The aim is to find, among 9 crystals of space group R3m, one with a bulk modulus of 23.08 GPa (tolerance 1.00 GPa). Each candidate is calculated in turn with rev-vdW-DF2 in Quantum ESPRESSO 7.5.

Below are the volumes per atom of the candidates, as found in earlier calculations.

| candidate | volume per atom (Å³) |
|---|---|
| Al2TeSe | 28.273 |
| WSe2 | 20.659 |
| BP | 16.069 |
| Ge2TeS | 23.762 |
| In2SeS | 28.218 |
| WS2 | 17.966 |
| Ga2TeSe | 27.778 |
| In2TeSe | 32.991 |
| WTe2 | 25.837 |

For crystals of space group R3m, earlier results mostly pair a larger volume per atom with a lower bulk modulus, and this guides the search.

For Al2TeSe, the first candidate, the result is 26.25 GPa.

Above the target, hence In2TeSe next, whose volume per atom of 32.991 Å³ is larger. Result: 23.40 GPa.

The result is within tolerance, so this is the crystal sought, and the search ends after two runs.